Searching crystals that contain bromine for a wanted volume per atom

Which of 11 crystals that contain bromine has a volume per atom of 34.530 Å³, within 0.400 Å³? We calculate the volume per atom with r2SCAN in VASP 6.6.1, one candidate at a time.

We already have the mean atomic mass for all candidates. They are listed here.

```
candidate         mean atomic mass (u)
Na2IBr (P4/mmm)                     63
K2PdBr4 (P4/mmm)                    72
Na4Br3Cl (Pm-3m)                    46
Cs3P2Br9 (P-3m1)                    84
Rb3SbBr6 (Fm-3m)                    86
Mg2AsBr (R3m)                       51
K5Br2Cl3 (C2/m)                     46
K2WBr6 (Fm-3m)                      82
InBr (Cmcm)                         97
Sr4IBr7 (Cm)                        86
CsAg2Br3 (Cmcm)                     98
```

Among crystals that contain bromine, earlier results link mean atomic mass and volume per atom: those with a higher mean atomic mass mostly have a larger volume per atom. This helps us pick.

We start with Rb3SbBr6. The result is 42.961 Å³. Above the target. Next candidate: Mg2AsBr, with a lower mean atomic mass of 51 u. Result: 28.712 Å³. From a straight line through the two most recent points, a mean atomic mass of about 65 u is expected to meet the target. Among those left, Na2IBr (63 u) is nearest, and its result is 29.930 Å³. The result is below the target. Next: a crystal with a higher mean atomic mass, namely K2WBr6 (82 u). Result: 31.004 Å³. Below the target. Next candidate: Cs3P2Br9, with a higher mean atomic mass of 84 u. Result: 34.325 Å³. So the search ends with this crystal, close enough to 34.530 Å³.